**Screening crystals that contain manganese by maximum atomic spin moment**

Which of 10 crystals that contain manganese has a maximum atomic spin moment of 4.842 μB, within 0.100 μB? We calculate the maximum atomic spin moment with PBE in CP2K, one candidate at a time. We already know the density of states near the Fermi level of each candidate from previous calculations. The values are as follows.

```
candidate    structure  DOS within 0.2 eV of the Fermi level (states/eV per atom)
Hf2Ta3MnSb2         Pm                                                       0.76
MnFePd6         P4/mmm                                                       0.76
MnCrC2O6           R-3                                                       0.34
Mn3CoTe4         P-3m1                                                       0.57
NbVMn             Imma                                                       0.86
MnFeGe4           I422                                                       0.52
Mn6InSn          P-6m2                                                       1.00
MnPd              R-3m                                                       0.70
Mn3FeSi4            R3                                                       0.66
Mn2TeS             R3m                                                       0.29
```

Among crystals that contain manganese, a higher density of states near the Fermi level mostly goes with a smaller maximum atomic spin moment, according to earlier results. This guides our next pick.

The first candidate is Hf2Ta3MnSb2. It gives 2.549 μB. The result falls short, so we pick MnCrC2O6, whose density of states near the Fermi level is lower at 0.34 states/eV per atom. We obtain 4.804 μB. The result lies within the tolerance of the target, which makes this the crystal we seek.